Band gap of LaAl2BiO6 (P4_2/mcm) as a function of biaxial strain in the (001) plane

For LaAl2BiO6 (P4_2/mcm), the band gap is to be brought to 2.652 eV, within 0.010 eV, by choice of biaxial strain in the (001) plane. Each run is a calculation with PBEsol in VASP 6.6.1. Runs can be carried out at -3, -2, -1 and 0 % and at no other setting.

A first calculation at 0 % returns 2.849 eV. The first run used a setting at one end of the range, and its value was too high. Only settings on one side remain, so the next run uses -1 %. It gives 2.800 eV. The step was in the right direction but too small. At -3 %, further along, the value is 2.652 eV. The deviation from the target 2.652 eV is within the tolerance. The search ends here.